## TaSe2 (R-3m): finding the biaxial strain in the (0001) plane that gives the wanted Fermi velocity

This report tracks a search: we vary the biaxial strain in the (0001) plane for TaSe2 (R-3m) until its Fermi velocity reaches 4.79 ×10⁵ m/s within 0.04 ×10⁵ m/s, calculating with rev-vdW-DF2 in Quantum ESPRESSO. At present the workflow accepts just the settings -1.6, -0.8, 0, +0.8 and +1.6 %.

We start at −0.8 % and get 5.18 ×10⁵ m/s. Too high so far. To learn which way to go, we add a run at +0.8 %, which gives 4.79 ×10⁵ m/s. This lies within the tolerance, and the search closes after two runs.